Density of Bi4BrCl3O4 (Amm2) as a function of biaxial strain in the (001) plane

Search over biaxial strain in the (001) plane for Bi4BrCl3O4 (Amm2). Goal: density = 7.82 g/cm³ within 0.01 g/cm³. Runs: PBE+D3(BJ), VASP. Runs are available only at -3, -1.5, 0, +1.5 and +3 %.

Start at +3 %. Result: 7.70 g/cm³. The result is too low, and stretching a crystal usually lowers its density. That points to +1.5 %, which was run next and gives 7.76 g/cm³. A line through the last two results gives about 0.0 %. Nearest setting is 0 %, result 7.81 g/cm³. The result is close enough to 7.82 g/cm³. Search ends.